### Setting the volume per atom of KNbO3 (cubic perovskite) through the biaxial strain in the (110) plane

Search over biaxial strain in the (110) plane for KNbO3 (cubic perovskite), target volume per atom 12.918 Å³ within 0.020 Å³, using PBE in VASP 6.6.1. Choice of setting is restricted to -2.25, -1.5, -0.75 and 0 %.

First run at −2.25 %: 12.653 Å³. Value too low. Because stretching a crystal usually gives it more volume, the search moves to −1.5 %. Result: 12.784 Å³. The last two points, joined by a straight line, give about −0.73 %. Closest available is −0.75 %, giving 12.915 Å³. That meets the target of 12.918 Å³ within tolerance after three runs. Search complete.